# Search over share of Ga replaced by In for a chosen volume per atom of Ga3AlAs4 (Pm)

The task is to find the share of Ga replaced by In at which Ga3AlAs4 (Pm) has a volume per atom of 26.852 Å³, to within 0.200 Å³. I use PBEsol in VASP for the runs. The workflow only runs at a fixed set of settings, so I can choose among 0, 16.7, 50, 83.3 and 100 % and no other values.

The first run, at 16.7 %, gives 23.384 Å³. That is too low, and one run does not tell me which way to go, so I make a second run at 0 %. It gives 22.733 Å³. The last step went the wrong way, so I run at 50 %, on the other side. It gives 24.689 Å³. The last step went the right way but not far enough, so I run further on at 83.3 %. It gives 26.056 Å³. Still short of the target, I go further in the same direction, to 100 %, which gives 26.777 Å³. This result is close enough to the target of 26.852 Å³, and I end the search after five runs.